The task was to identify which of 13 crystals of space group Pmma has a longitudinal speed of sound of 2.915 km/s within 0.060 km/s. The longitudinal speed of sound was computed successively for individual candidates with PET-OMat-S in UPET 0.3.1. The following table gives the mean nearest-neighbour distance of the candidates, taken from earlier calculations.

```
candidate  mean nearest-neighbour distance (Å)
ZrPtSi2                                 2.5721
RuW                                     2.7149
CoNiAs2                                 2.4093
HfIrSi2                                 2.5493
ZrHfTiAlN                               2.3267
Al2CoNi                                 2.4754
IrW                                     2.7364
Ni3PdSiGe                               2.3856
SiGe                                    2.4056
Fe2CoPd                                 2.4754
FeRuSi4                                 2.3565
Si4GeSn                                 2.4334
ThErAu2                                 3.0283
```

The choice of candidates was guided by earlier results for crystals of space group Pmma, in which a larger mean nearest-neighbour distance mostly goes with a lower longitudinal speed of sound.

The search started with RuW, whose longitudinal speed of sound comes out as 4.938 km/s. As the result exceeds the target, we turned to a crystal with a larger mean nearest-neighbour distance, namely ThErAu2 (3.0283 Å), which yields 2.917 km/s. As this value matches the target within the tolerance, the search ends with this crystal, after two runs in total.